I looked for the pressure at which the density of WMo3Se2S6 (Cm) comes to 6.9 g/cm³, within 0.1 g/cm³, using PET-OMat-S+D3(BJ) in UPET. We can only run the calculations at 0, 1.5, 3 and 6 GPa.

Run one, at 0 GPa: 6.3 g/cm³.

The value so far is too low. Since pressure raises the density, the next run was 1.5 GPa, which gave 6.5 g/cm³.

Since the last step helped but not enough, the next setting is 6 GPa, which gives 6.9 g/cm³.

That is close enough to 6.9 g/cm³, so no further runs are needed.